The target is an elastic constant C44 of 40 GPa, within 5 GPa, among 9 crystals that contain germanium. The elastic constant C44 is obtained for one candidate at a time from PBEsol calculations in the unnamed code. Values of the mean nearest-neighbour distance, known from earlier calculations, are tabulated below for all candidates.

| candidate | structure | mean nearest-neighbour distance (Å) |
|---|---|---|
| NiPd2RuGe2 | P-4m2 | 2.43 |
| PdPtGe | I-4m2 | 2.52 |
| Mg2TiGeSe6 | R3 | 2.54 |
| WMoGe | R3m | 2.66 |
| Si5GeC6 | P3m1 | 1.89 |
| CrFeCoGe | F-43m | 2.44 |
| SrNiGe3 | I4mm | 2.52 |
| GeSn4 | R-3m | 2.72 |
| TiRu2Ge | P4/mmm | 2.61 |

Earlier results for crystals that contain germanium show that those with a larger mean nearest-neighbour distance mostly have a lower elastic constant C44. This guides the choice of candidates.

The search begins with CrFeCoGe, which gives 139 GPa. As the value exceeds the target, the next candidate is chosen with a larger mean nearest-neighbour distance. This is GeSn4 (2.72 Å), which yields 21 GPa. A straight line through the last two results puts the target at a mean nearest-neighbour distance of about 2.67 Å. Of those left, WMoGe comes nearest (2.66 Å), and it gives 38 GPa. This crystal is therefore the one sought, and the search ends.